Objective: find the pressure at which the lattice parameter c of NaLiICl (R3m) reaches 20.2699 Å within 0.0300 Å. Each run is a PBE calculation in VASP. Runs are available only at the following settings: 0, 0.5, 1 and 2 GPa.

Run 1, at 0 GPa: 20.4339 Å. Because pressure usually shortens the lattice parameters, and the value obtained so far is too high, the search moves to 1 GPa. This run gives 20.1419 Å.

From a linear estimate the target lies at about 0.56 GPa. At 0.5 GPa, the nearest available setting, the value is 20.2802 Å. The result agrees with the target of 20.2699 Å within the tolerance. The search is complete after three runs.